Using r2SCAN in VASP 6.6.1, candidates from 12 films that contain antimony are calculated in turn to find an ionisation energy of 7.49 eV, within 0.06 eV. These calculations use structures previously relaxed with PBEsol. The candidates, with band gap as known from earlier calculations:

```
candidate	crystal structure	film	band gap (eV)
B2SbAs(11-20)	R3m	3.5 Å	1.3
ZnSnSbAs(110)	–	9 Å, As at the surface	0.4
Al2GaSb3(010)	Imm2	19.6 Å	0.9
GaInSbP(11-20)	P3m1	8.4 Å	1.2
Al5Sb2P3(100)	I-4m2	8.1 Å	0.9
SrCuSb(11-20)	P6_3/mmc	6.7 Å	0.6
CaSb2O6(11-20)	P-31m	7.9 Å	2.2
In5Sb2As3(110)	–	11 Å, Sb at the surface	0.7
Al2GaInSb4(010)	Cm	11.0 Å	0.7
Sb4Te5Se(010)	C2/m	4.2 Å	1.4
Na3Sb(0001)	P6_3/mmc	14.2 Å	1.0
AlInB2Sb4(010)	Cm	8.1 Å	0.5
```

Earlier results for films that contain antimony show that those with a larger band gap mostly have a higher ionisation energy. This guides the choice.

The search begins with B2SbAs(11-20), whose ionisation energy is 5.33 eV.

That is below the target, so the next candidate should have a larger band gap: CaSb2O6(11-20), whose band gap is 2.2 eV. It gives 7.50 eV.

The search ends here, with this crystal as the answer.